### Matching a wanted maximum zone-centre phonon frequency without LO shift among crystals of three elements

We look for a crystal among 14 crystals of three elements with a maximum zone-centre phonon frequency without LO shift of 434 cm⁻¹, to within 20 cm⁻¹. Each run covers one candidate, with PET-OMat-S in UPET. The table lists the mean nearest-neighbour distance of each candidate as obtained in earlier calculations.

| candidate | structure | mean nearest-neighbour distance (Å) |
|---|---|---|
| ZrWTe8 | P422 | 2.877 |
| NiAg2Ru | Heusler | 2.710 |
| Cs3NaH4 | Pmmm | 2.919 |
| ScHfFe4 | F-43m | 2.603 |
| CdSnTe3 | R3m | 3.012 |
| Hf4NbN5 | Immm | 2.238 |
| NbMnP2 | P-3m1 | 2.408 |
| Al3Cu2Ag | P4/mmm | 2.639 |
| CrCo2Si | Heusler | 2.441 |
| BiAsSe4 | Cm | 2.616 |
| Ga5PtW2 | P4/mmm | 2.722 |
| Ta3Si3C5 | Cm | 1.932 |
| Li2AuP | P6_3/mmc | 2.518 |
| Pd6MoSi6 | P6/mmm | 2.498 |

In earlier results for crystals of three elements, the maximum zone-centre phonon frequency without LO shift is mostly lower where the mean nearest-neighbour distance is larger. This is used to pick candidates.

Run 1, ScHfFe4: 342 cm⁻¹. This is too low, so next is a crystal with a smaller mean nearest-neighbour distance: Pd6MoSi6, with 2.498 Å. It gives 446 cm⁻¹. With the target, 434 cm⁻¹, met, this is the crystal sought. The search ends after two runs.